# FeNi3 (Cu3Au type): adjusting strain along [110] under uniaxial stress to reach a prescribed maximum zone-centre phonon frequency without LO shift

The aim is to find the strain along [110] under uniaxial stress at which the maximum zone-centre phonon frequency without LO shift of FeNi3 (Cu3Au type) reaches 330.2 cm⁻¹, within 0.9 cm⁻¹. This is determined by a series of EAM calculations in LAMMPS. Within this study, a crystal can be evaluated at -3, -2, -1 and 0 % only.

Starting at 0 %, one obtains 311.2 cm⁻¹. The first run lay at the limit of the available settings, and its value is too low. Of the settings left, −1 % is taken next. The result is 315.9 cm⁻¹. The previous step went the right way without going far enough. A run at −2 %, beyond it, yields 322.1 cm⁻¹. A linear estimate from the two latest runs gives approximately −3.3 %. The nearest available setting is −3 %, where the result is 329.9 cm⁻¹. This agrees with the target of 330.2 cm⁻¹ within the tolerance, and the search ends after four runs.